For TiSiO4 (Cmmm), the share of O replaced by F is varied until the maximum gap near the Fermi level comes to 1.464 eV, within 0.050 eV. The calculations use PBE in Quantum ESPRESSO 7.5. Calculations are limited to 0, 6.25, 12.5 and 25 %.

At 12.5 %, the result is 1.602 eV. The value is too high, and a single point gives no direction. A second run at 25 % gives 2.195 eV. The direction was wrong. Going to the other side, at 6.25 %, gives 1.364 eV. Result: no setting within tolerance. Best available is 6.25 % at 1.364 eV. The target of 1.464 eV falls between 6.25 % and 12.5 %, and a linear fit between them gives about 8.9 %.